Selecting a crystal by maximum zone-centre phonon frequency without LO shift from among crystals of three elements

Target: a maximum zone-centre phonon frequency without LO shift of 202.5 cm⁻¹, within 20.0 cm⁻¹, among 11 crystals of three elements. Candidates are calculated sequentially with PBEsol in VASP.

The bulk modulus of each candidate is known from earlier calculations and is listed below.

```
candidate          bulk modulus (GPa)
Sr3V2O8 (R-3m)                   92.2
Sr2PdO3 (Immm)                  110.5
Tl2MoO6 (P-31m)                 163.1
AgAuPd2 (Heusler)               169.1
Si5GeSn2 (P-42m)                 72.6
KCu2Se2 (I4/mmm)                 38.3
CaMgSi (P4/nmm)                  51.2
Ac2ZnPb (Heusler)                46.7
VMoN2 (Pmm2)                    368.2
Cd2TeSe (P-4m2)                  46.4
MgTiO3 (R3c)                    172.9
```

The choice of candidate is guided by earlier results for crystals of three elements: in these, the bulk modulus and maximum zone-centre phonon frequency without LO shift mostly rise together, so a higher bulk modulus points to a higher maximum zone-centre phonon frequency without LO shift.

1. First, Tl2MoO6 is calculated, giving 749.5 cm⁻¹.
2. As the value exceeds the target, a crystal with a lower bulk modulus is chosen next. This is KCu2Se2, at 38.3 GPa, and the result is 199.2 cm⁻¹.

As this falls within the tolerance, the search ends with this crystal after two runs.